At which biaxial strain in the (100) plane does SnTe (Pnma) have a mean nearest-neighbour distance of 2.9515 Å, to within 0.0004 Å? We address this with r2SCAN+rVV10 calculations in the unnamed plane-wave code. Runs were possible only at the settings -3, -2, -1 and 0 %.

We begin at -1 %. The result is 2.9480 Å.

The result is below the target. With only one point, the direction is unknown. A run at -2 % gives 2.9516 Å. The target is reached at -2 %, with 2.9516 Å. In total, two runs were made.